## The density of Al (fcc) as a function of pressure

Our task is to find the pressure that brings the density of Al (fcc) to 3.227 g/cm³, within 0.020 g/cm³. Each trial is a calculation with PBE+D4, run in CP2K. Not every setting can be computed. The runs are limited to 0, 5, 10, 15 and 20 GPa.

The first run, at 0 GPa, gives 2.839 g/cm³. Here the result is too low. Since pressure raises the density, we can tell where to look rather than guess. The next run uses 10 GPa, and it yields 3.114 g/cm³. Drawing a straight line through the last two results, we expect the target near 14.1 GPa. We run at 15 GPa, the closest setting available, and obtain 3.228 g/cm³. This is within the tolerance of the target, so the search ends after three runs.